The aim is a longitudinal speed of sound of 4.177 km/s (tolerance 0.050 km/s) for CaMg2Sb2 (P-3m1), to be reached by varying the share of Mg replaced by Cd. Calculations use PBEsol in VASP. Runs can be carried out only at 0, 25, 50, 75 and 100 %, with no intermediate settings.

We start at 0 % and obtain 4.476 km/s. The opening run at the edge of the range produced a value that is too high. With one side excluded, the search continues at 50 %, which yields 3.943 km/s.

A straight line through the last two runs reaches the target at about 28 %. The nearest available setting, 25 %, gives 4.184 km/s. This meets the target: at 25 %, the result is 4.184 km/s, after three runs.